Using PBE in SIESTA, we search for the biaxial strain in the (010) plane at which the band gap of Si3Ge3N8 (Pm) lies within 0.03 eV of 2.95 eV. The crystal structures used here had been relaxed beforehand with another method, PBEsol. In this exercise the calculations can be carried out only at the settings 0, +0.75, +1.5 and +2.25 %, so the answer must be chosen from among these values.

At +2.25 %, the starting point, the result is 2.71 eV. With the first setting taken from one end of the range, the value it gives is too low, and so the search can only continue in one direction. Moving on to +0.75 %, we obtain 3.11 eV. A linear estimate from the last two points puts the target at roughly +1.35 %, so the next run is at +1.5 %, the nearest setting we can use. It yields 2.93 eV. This is within the tolerance of the target, so the search ends here.